Among 10 films with (11-20) faces, find one with an electron affinity of 4.09 eV to within 0.10 eV. Each candidate needs its own HSE06 calculation in VASP. The geometries come from an earlier relaxation with LDA. Each candidate's band gap is already known from earlier work. Here they are.

```
candidate         crystal structure                    film  band gap (eV)
ZnS(11-20)                      R3m                   5.6 Å           3.88
AlInAsP(11-20)                  R3m                   4.1 Å           2.55
YScAlN3(11-20)                 P3m1                   9.5 Å           1.98
CdHgTeS(11-20)                 P3m1                   8.7 Å           1.92
Sr2CaF6(11-20)                P-3m1                   7.9 Å           7.21
InGaZnO4(11-20)                 R3m                   6.6 Å           3.29
Hg3TeS2(11-20)                 P3m1                   8.5 Å           1.45
GaAlAs2(11-20)                  R3m                   6.0 Å           0.80
Al2PN(11-20)                   P3m1                   5.2 Å           2.36
Ga4BiSbP2(11-20)                  –  8 Å, Bi at the surface           1.41
```

We use a rule from earlier results for films with (11-20) faces. A larger band gap usually comes with a smaller electron affinity. This guides the choice.

1. The first candidate is Hg3TeS2(11-20). Its electron affinity comes out at 4.22 eV.
2. Too high. The next candidate should have a larger band gap. We take CdHgTeS(11-20) (1.92 eV), which gives 4.01 eV.

That is the crystal we wanted. It took two runs.